# Finding the biaxial strain in the (100) plane that gives Ni2AsP (C2/m) a chosen mean nearest-neighbour distance

We want the biaxial strain in the (100) plane at which Ni2AsP (C2/m) has a mean nearest-neighbour distance of 2.324 Å, give or take 0.001 Å, and find it with SevenNet-l3i5 in SevenNet 0.13.0. Only the settings 0, +0.8, +1.6 and +2.4 % are available for runs.

A first calculation at +2.4 % yields 2.335 Å. The value so far is too high. Since stretching a crystal usually moves its atoms apart, the next run moves to +1.6 %, which gives 2.334 Å.

The result moved towards the target without reaching it, so +0.8 %, further along, is next. It yields 2.329 Å. From a straight line through the last two runs, the target should lie near 0.00 %. A run at 0 %, the nearest setting on offer, gives 2.324 Å. The result lies within the tolerance, which ends the search after four runs.